Calculations at the PET-OMAD-S level in UPET are used here to find, one by one, which of 11 crystals of space group Fm-3m has a density of 4.14 g/cm³, within 0.30 g/cm³.

For all candidates the mean atomic mass is known in advance, as the table shows.

| candidate | mean atomic mass (u) |
|---|---|
| Mg2CdWTe6 | 111.05 |
| TaAu3 | 192.96 |
| BiF3 | 66.49 |
| SrLi3 | 27.11 |
| Mg2OsH6 | 27.21 |
| V3W | 84.17 |
| Cd3WS6 | 71.34 |
| Rb2NiF6 | 38.18 |
| BaSrPb6 | 183.52 |
| Rb2TeCl6 | 56.80 |
| Ba2ScSbS6 | 63.37 |

Guiding the choice is a rule from earlier results for crystals of space group Fm-3m: a higher mean atomic mass mostly comes with a higher density.

A first calculation on BiF3 yields 9.57 g/cm³. Since the result is above the target, SrLi3 is chosen next for its lower mean atomic mass of 27.11 u. Its result is 1.54 g/cm³. Next, Rb2NiF6 is chosen, since its mean atomic mass of 38.18 u lies nearest to the 39.86 u given by a straight line through the last two results. It gives 3.81 g/cm³. The value lies below the target. A candidate with a higher mean atomic mass is needed. Rb2TeCl6, at 56.80 u, gives 3.18 g/cm³. That is further from the target than before, so the mean atomic mass of Rb2TeCl6 did not predict it well. The search continues. Since the result is too low, Ba2ScSbS6 is chosen next for its higher mean atomic mass of 63.37 u, and it gives 4.34 g/cm³. With this result the crystal that was looked for has been found.